# Finding the biaxial strain in the (010) plane that gives Si5C7 (Cm) a desired density

For Si5C7 (Cm), the biaxial strain in the (010) plane is sought at which its density comes to 2.99 g/cm³, within 0.01 g/cm³, by means of r2SCAN calculations performed with the unnamed code. Calculations are available only at -1, -0.5, 0, +0.5 and +1 %, so the answer can be given only in terms of these settings.

Starting at 0 %, the first run returns 2.96 g/cm³. The present value is too low. Given that stretching a crystal usually lowers its density, the appropriate step is towards -1 %, and the run at that setting returned 3.02 g/cm³. From a straight line through the last two results, the target should be reached at about -0.50 %, and the run at the nearest available setting, -0.5 %, yields 2.99 g/cm³. No further calculation is required, as this result already lies within the tolerance.